Which of these 16 crystals of three elements has a maximum zone-centre phonon frequency without LO shift of 912.1 cm⁻¹, within 30.0 cm⁻¹? The maximum zone-centre phonon frequency without LO shift is calculated for one candidate at a time with PBEsol in VASP. For reference, the table below gives the bulk modulus of the candidates, taken from earlier calculations.

| candidate | structure | bulk modulus (GPa) |
|---|---|---|
| V2W3C5 | P-6m2 | 359.79 |
| GaIn4Sb5 | Imm2 | 44.11 |
| LiHgP | half-Heusler | 60.66 |
| LaYS3 | P3m1 | 66.31 |
| Ba4GeBr4 | P-43m | 21.67 |
| YAlO3 | cubic perovskite | 216.25 |
| WMoN2 | P3m1 | 304.64 |
| Al5As2P3 | I-4m2 | 80.90 |
| TiTaRu2 | Heusler | 255.39 |
| Pb3SeS2 | I4/mmm | 58.31 |
| GeSnO4 | I4_1md | 200.17 |
| RuWO5 | Amm2 | 218.48 |
| ZnPbSe2 | R-3m | 66.44 |
| ZrNiGe | half-Heusler | 152.15 |
| Na2SnO3 | Cmcm | 60.35 |
| Zn3CdO4 | Pmm2 | 133.19 |

For crystals of three elements, the bulk modulus and the maximum zone-centre phonon frequency without LO shift have mostly risen together in earlier results. So we pick candidates with that in mind. The search opens with YAlO3, whose maximum zone-centre phonon frequency without LO shift is 797.1 cm⁻¹. Since the result is too low, we turn to RuWO5, which has a higher bulk modulus (218.48 GPa). It gives 907.7 cm⁻¹. This is the one. No further candidates are needed.